Among 11 crystals that contain tungsten, a crystal with a shear modulus of 46.03 GPa, within 6.00 GPa, is sought. Candidates are calculated one after the other with MACE-MPA-0 in MACE.

Below, the candidates are listed together with their formation energy, known from earlier calculations.

| candidate | structure | formation energy (eV/atom) |
|---|---|---|
| VW2Mo3C6 | P3m1 | −0.139 |
| WB4 | Immm | −0.053 |
| PtWMoSi3 | Amm2 | −0.195 |
| PtRuW6 | P4/mmm | 0.119 |
| TaWSiC | R3m | −0.170 |
| Au3Pt3WMo | I4mm | 0.256 |
| Ta2WSi6 | C222 | −0.428 |
| TiIrRuW | P4mm | −0.222 |
| W3Mo5N8 | P-6m2 | −0.351 |
| V2WC3 | I4/mmm | −0.268 |
| Cr3W4 | C2/m | 0.104 |

Earlier results for crystals that contain tungsten show that those with a higher formation energy mostly have a lower shear modulus. This trend is used to guide the choice of candidates.

A first calculation was made for V2WC3, giving 152.11 GPa. That is too high, so the next candidate should have a higher formation energy: Cr3W4, with a formation energy of 0.104 eV/atom. It gives 124.26 GPa. The last result lies above the target, which points to a crystal with a higher formation energy. Au3Pt3WMo, at 0.256 eV/atom, produces 45.43 GPa. With this result, the crystal sought is identified, and the search is stopped.